Which of the 13 crystals that contain tungsten has a formation energy of -2.603 eV/atom, to within 0.100 eV/atom? Calculations with PBEsol in VASP answer this, taking one candidate at a time.

Values of mean nearest-neighbour distance for the candidates, from earlier calculations:

| candidate | structure | mean nearest-neighbour distance (Å) |
|---|---|---|
| WMoGe | I-4m2 | 2.5495 |
| Ti4TaW3C4 | Cm | 2.0888 |
| TiCo2W | P4/mmm | 2.5616 |
| Y2WSiO8 | I-4 | 1.8297 |
| BaCaW2O8 | I-4 | 1.9287 |
| Nb2WCN2 | Pm | 2.0744 |
| ZrTaW2Si4 | Pm | 2.5311 |
| WB2 | P6_3/mmc | 1.9332 |
| TaWSi | Ima2 | 2.5483 |
| WAsO5 | Pnma | 1.7543 |
| HfTiWN3 | P3m1 | 2.1553 |
| Al5W | R32 | 2.7142 |
| PtRhW6 | P4/mmm | 2.7792 |

Earlier results for crystals that contain tungsten show that those with a larger mean nearest-neighbour distance mostly have a higher formation energy. This guides the choice of the next candidate. The first run, on Ti4TaW3C4, yields -0.479 eV/atom. Since the value lies above the target, Y2WSiO8 is chosen for its smaller mean nearest-neighbour distance of 1.8297 Å. It yields -3.080 eV/atom. A straight line through the last two results puts the target at a mean nearest-neighbour distance of about 1.8772 Å. Of the crystals left, BaCaW2O8 comes nearest, with 1.9287 Å, and gives -2.669 eV/atom. This crystal is the one sought, and the search ends after three runs.